Searching among crystals that contain tungsten for a given density

The aim is to identify, among 11 crystals that contain tungsten, one with a density of 6.97 g/cm³ within 0.09 g/cm³, and to this end the candidates are calculated one at a time with PBEsol+U in VASP. For all candidates the mean atomic mass is known in advance, as the following table shows.

| candidate | structure | mean atomic mass (u) |
|---|---|---|
| LaWO4 | Cmmm | 64.5 |
| ZnCdW2O8 | P2 | 56.1 |
| WSeO2 | P4/mmm | 73.7 |
| WMoO6 | P4mm | 47.0 |
| In6WO12 | R-3 | 56.0 |
| WMoO6 | P4/mmm | 47.0 |
| LuWO4 | Cmmm | 70.5 |
| ScWO4 | Cmmm | 48.8 |
| WMoO6 | Fm-3m | 47.0 |
| WO3 | P4/nmm | 58.0 |
| TiWO4 | I-4m2 | 49.3 |

Previous results for crystals that contain tungsten suggest a common trend: where the mean atomic mass is higher, the density is mostly higher as well, and the search draws on this. The first candidate is WMoO6 (Fm-3m), and its density is calculated to be 5.70 g/cm³. Because the value is below the target, WO3 is tried next, since its mean atomic mass of 58.0 u is higher. It returns 6.90 g/cm³. This crystal thus meets the target of 6.97 g/cm³, which concludes the search.